For Cu2HgI4 (I-42m), the biaxial strain in the (100) plane is adjusted until the calculated mean nearest-neighbour distance lies within 0.0005 Å of 2.6165 Å. All runs use PBEsol in VASP 6.6.1. Runs can be performed at -2.4, -1.2, 0, +1.2 and +2.4 %, and at no other setting.

At 0 % the calculation yields 2.6140 Å. The setting +1.2 % is chosen next, since the value so far is too low and stretching a crystal usually moves its atoms apart. The calculation at +1.2 % gives 2.6162 Å. The result lies within the tolerance, so the search ends here.